Among 10 crystals that contain oxygen, one is sought whose band gap equals 5.449 eV to within 0.200 eV. Candidates are calculated in turn with PBEsol, using Quantum ESPRESSO.

The table below gives, for each candidate, the mean nearest-neighbour distance obtained in earlier calculations.

| candidate | structure | mean nearest-neighbour distance (Å) |
|---|---|---|
| BaSrW2O6 | P4/mmm | 2.156 |
| ZrHgSeO2 | P4/mmm | 2.337 |
| GeSn3O8 | R-3 | 1.974 |
| Li8HfO6 | R-3 | 1.925 |
| Li3OF | Pm-3m | 1.975 |
| SrCaTaGaO6 | I-4 | 2.081 |
| ZrHfSiO6 | P2 | 1.768 |
| Mg4Cd3O7 | Imm2 | 2.022 |
| Mg2Mn3O8 | C2/m | 1.898 |
| LiAl5O8 | Pmna | 1.830 |

The selection is guided by a trend found earlier for crystals that contain oxygen: those with a larger mean nearest-neighbour distance tend to have a smaller band gap.

1. Starting with ZrHgSeO2, one obtains a band gap of 0.000 eV.
2. The value lies below the target. The search therefore turns to Li8HfO6, whose mean nearest-neighbour distance of 1.925 Å is smaller, and obtains 5.492 eV.

Its value lies within the tolerance, and this crystal is accordingly the one that was sought. The search required two runs.